So, for AlGa3AsP3 (Cm): which biaxial strain in the (010) plane brings its mean nearest-neighbour distance to 2.3914 Å, to within 0.0040 Å? We'll work it out with PBEsol, using SIESTA. Keep in mind that the choices are -1.5, 0, +1.5 and +3 %. We can't do a run at any other setting.

First try: 0 %, which gives 2.3802 Å. The value so far is too low, and we know that stretching a crystal usually moves its atoms apart. That points us to +3 %, which gives 2.4101 Å. If you draw a straight line through the last two points, it reaches the target near +1.1 %. So we go to +1.5 %, the closest available, and get 2.3982 Å. No available setting hits the target. The results for 0 % and +1.5 %, which are next to each other, lie on either side of 2.3914 Å, but both fall outside the tolerance. The closest is +1.5 %, with 2.3982 Å. Linear interpolation between them gives about +0.9 %.